## Setting the volume per atom of H8C14N (C2/c) by pressure

Sought here is the pressure at which H8C14N (C2/c) attains a volume per atom of 8.23 Å³, within 0.05 Å³, as calculated with rVV10 in VASP 6.6.1. Calculations can only be run at 0, 1.5, 3, 4.5 and 6 GPa.

The first run, at 0 GPa, gives 9.83 Å³.

It is known that pressure lowers the volume per atom. As the current value is too high, the next setting is 3 GPa, and it gives 8.67 Å³.

According to a straight line through the last two runs, about 4.1 GPa should meet the target. The run at 4.5 GPa, the closest setting, gives 8.35 Å³.

Right direction, not far enough. Going further, to 6 GPa, gives 8.10 Å³.

Although 8.23 Å³ lies between the results for 4.5 GPa and 6 GPa, two neighbouring settings, neither is within the tolerance, and the search stops without a match. The nearer is 4.5 GPa, giving 8.35 Å³. Linear interpolation between them reaches the target at about 5.2 GPa.